This search covers 14 crystals that contain silicon. The goal is a maximum instantaneous d-shell moment of 1.649 μB within 0.040 μB, and we calculate candidates one at a time using PBEsol+DMFT in w2dynamics 1.1.5 on the bands of Quantum ESPRESSO 7.5. All calculations start from structures relaxed with r2SCAN. DMFT describes the paramagnet at 600 K.

From earlier calculations, the maximum lasting d-shell moment is already known for every candidate:

```
candidate     structure  max. lasting moment of a d shell (μB)
CoPtSiGe         Pmn2_1                                   0.09
VMoSi4             C2/m                                   0.17
LiCoIrSi          F-43m                                   0.11
PdPt3Si4             Pm                                   0.01
TiNb2Si6           C222                                   0.05
TiTaSi2C4          P3m1                                   0.03
Fe2PtSi           F-43m                                   2.55
PdPtSi     half-Heusler                                   0.00
NbSi2C3            P3m1                                   0.15
HfTiSi           P4/nmm                                   0.27
Mo2SiGe3           Amm2                                   0.06
NiSiGe           P4/mmm                                   0.05
AlCo2SiGe          P3m1                                   0.07
Ni2Si3Ge          Pn-3m                                   0.04
```

To pick the next candidate, it helps that in earlier results for crystals that contain silicon, those with a larger maximum lasting d-shell moment mostly had a larger maximum instantaneous d-shell moment.

The search begins with PdPtSi. Its maximum instantaneous d-shell moment is 0.755 μB. That is too low, so a crystal with a larger maximum lasting d-shell moment is next: HfTiSi, whose maximum lasting d-shell moment is 0.27 μB. It gives 1.653 μB. That fits the target of 1.649 μB, so this crystal is the answer.